At which pressure does the volume per atom of TaSn2Se3S3 (P3m1) equal 20.94 Å³, within 0.04 Å³? The question is answered by LDA calculations in GPAW. Runs are restricted to the settings 0, 0.5, 1 and 1.5 GPa.

The initial run is made at 0 GPa and gives 21.70 Å³. At this stage the result was too high. It is known that pressure lowers the volume per atom. Accordingly, the search moved to 0.5 GPa, where the calculated value was 21.41 Å³.

A linear estimate from the last two runs places the target near 1.31 GPa. The closest available setting is 1.5 GPa, which gives 20.94 Å³. As this is within the tolerance of the target value, no further runs were made. The search required three runs.